**Screening crystals of four elements by elastic constant C44**

Which of 10 crystals of four elements has an elastic constant C44 of 15 GPa, within 3 GPa? The elastic constant C44 is calculated with PBEsol in Quantum ESPRESSO, one candidate at a time. Earlier calculations give the volume per atom of each candidate:

```
candidate           volume per atom (Å³)
Zn2BeSeS2 (I-4m2)                 18.369
Y2ScGaN4 (R-3m)                   12.255
SrCaPCl (P4/mmm)                  26.077
AgCNO (R3m)                       14.626
Cs2NaInCl6 (Fm-3m)                28.895
ZnCdSeS (R3m)                     23.441
Y2ScAlO6 (R-3)                    11.237
MgCdSeS (R3m)                     25.344
SrHfAl2O6 (P4/mmm)                 9.950
Ba2NiWO6 (Fm-3m)                  12.915
```

The choice is guided by earlier results for crystals of four elements: where the volume per atom is larger, the elastic constant C44 is mostly lower.

Zn2BeSeS2 comes first. Its elastic constant C44 is 49 GPa.

Too high. Next comes ZnCdSeS, with a larger volume per atom of 23.441 Å³. Result: 19 GPa.

A straight line through the last two results puts the target at a volume per atom of about 24.117 Å³. MgCdSeS comes nearest among those left, at 25.344 Å³, and gives 14 GPa.

That matches 15 GPa within the tolerance. The search stops after three runs.